**Screening of crystals of space group R3 that contain germanium for a target shear modulus**

Among 13 crystals of space group R3 that contain germanium, we seek a crystal whose shear modulus equals 54 GPa to within 2 GPa. Candidates are calculated one after the other with PET-MAD-S 1.6, using UPET. For each candidate, the table below gives the volume per atom obtained in previous calculations.

| candidate | volume per atom (Å³) |
|---|---|
| MgCdGe2O6 | 10.5 |
| Hf3Ge3N8 | 13.3 |
| Ru4GeSn3 | 16.6 |
| Ru4Si3Ge | 13.4 |
| GePb6C5 | 20.9 |
| Si12GeC3 | 14.7 |
| GeSn6C5 | 17.8 |
| Ta3V3GaGe | 15.3 |
| Sr2Al3Ge3PbH3 | 19.7 |
| Ge3Sn3N8 | 13.2 |
| HfCd2GeO6 | 12.2 |
| SrAl3Ge3Pb2H3 | 19.9 |
| SiGe | 19.4 |

Among crystals of space group R3 that contain germanium, a larger volume per atom has mostly gone with a lower shear modulus in earlier results, and the choice is made accordingly.

The search begins with MgCdGe2O6. Its shear modulus is 81 GPa. This is too high, so a crystal with a larger volume per atom is taken next: Ta3V3GaGe, with a volume per atom of 15.3 Å³. It gives 69 GPa. Since the value is too high, the search moves to a larger volume per atom and takes GeSn6C5 (17.8 Å³), which yields 65 GPa. Being above the target, the result points to a crystal with a larger volume per atom. For Sr2Al3Ge3PbH3, with 19.7 Å³, the calculation gives 31 GPa. A straight line through the two latest results reaches the target at a volume per atom near 18.4 Å³. With 19.4 Å³, SiGe is the nearest remaining candidate and gives 54 GPa. This crystal is therefore the one sought, and the search ends.